## Ba2ZrSnO6 (P4/mmm): finding the biaxial strain in the (100) plane that gives the wanted volume per atom

The volume per atom of Ba2ZrSnO6 (P4/mmm) should come to 14.716 Å³ (tolerance 0.050 Å³). The biaxial strain in the (100) plane is varied, and each setting is calculated with PBEsol in VASP. The available settings are -1.5, 0, +1.5 and +3 %, and no others can be run.

Starting at 0 %, the calculation gives 14.427 Å³. Stretching a crystal usually gives it more volume. With the value too low, that points to +3 % as the next setting. Result: 15.071 Å³.

Drawing a straight line through the two latest results points to roughly +1.3 %. At +1.5 %, the nearest setting, the value is 14.743 Å³. That is within the tolerance of the target, so the search stops here.